The change in volume per atom of yttrium-doped crystals and the choice of a candidate

The search is for a crystal among 13 yttrium-doped crystals whose change in volume per atom is -3.40 %, within 0.30 %. Candidates are calculated one at a time with PET-OMat-S in UPET. The table below lists the distance to the site's neighbours of each candidate, taken from calculations made earlier.

| candidate | crystal structure | defect | mean distance to neighbours (Å) |
|---|---|---|---|
| BaSrZrTiO6 | I-4 | Y-doped, cell of 40 atoms | 2.222 |
| ThTc2Si2 | I4/mmm | Y-doped, +1.6% biaxial strain in the (001) plane, cell of 25 atoms | 3.292 |
| Ca2WMoO8 | I-4 | Y-doped, cell of 24 atoms | 2.392 |
| BaSrZn2Ge2 | P-6m2 | Y-doped, cell of 24 atoms | 3.413 |
| BaF2 | fluorite | Y-doped, cell of 24 atoms | 2.362 |
| AlIn7N8 | Pm | Y-doped, cell of 32 atoms | 2.224 |
| MgZn3O4 | P3m1 | Y-doped, cell of 32 atoms | 2.136 |
| NbSi3C4 | P3m1 | Y-doped, cell of 32 atoms | 2.270 |
| Sc2O3 | C2/m | Y-doped, cell of 45 atoms | 2.271 |
| ScN | rock salt | Y-doped, cell of 54 atoms | 2.332 |
| La3NbO7 | Pnma | Y-doped, cell of 44 atoms | 2.345 |
| BaSrNb2O6 | Fm-3m | Y-doped, cell of 40 atoms | 2.852 |
| ZrNbO4 | P-4m2 | Y-doped, cell of 24 atoms | 2.255 |

For yttrium-doped crystals, previous results indicate that the change in volume per atom is mostly smaller where the distance to the site's neighbours is larger. The search uses this to select candidates.

1. The calculation for the first candidate, Y-doped MgZn3O4, yields 3.55 %.
2. This is too high, so a crystal with a larger distance to the site's neighbours comes next: Y-doped ThTc2Si2, with a distance to the site's neighbours of 3.292 Å. It gives -0.28 %.
3. The value exceeds the target, so the search moves to a larger distance to the site's neighbours, taking Y-doped BaSrZn2Ge2 (3.413 Å). Its result is -3.90 %.

After three runs, the search closes without a crystal of the required kind. The rule applied throughout, together with the values obtained, points to a distance to the site's neighbours between 3.292 Å and 3.413 Å, yet no remaining candidate lies in that range. Of the computed crystals, Y-doped BaSrZn2Ge2 comes nearest, with -3.90 %.